The minimum direct gap of SiO2 (C2/c) depends on the biaxial strain in the (001) plane. The setting at which it reaches 6.515 eV, within 0.010 eV, is located here by calculations with r2SCAN in VASP. It should be understood that results can be obtained solely at 0, +0.75, +1.5 and +2.25 %.

The first run, at 0 %, gives 6.702 eV. A value that is too high at the extreme setting used first confines the search to one side. Accordingly, the next run is made at +0.75 % and gives 6.611 eV. On a linear estimate from the preceding two runs, the target should be met near +1.54 %. The next run is at +1.5 %, the nearest setting available, and gives 6.514 eV. This value lies within the tolerance, so no further runs are needed.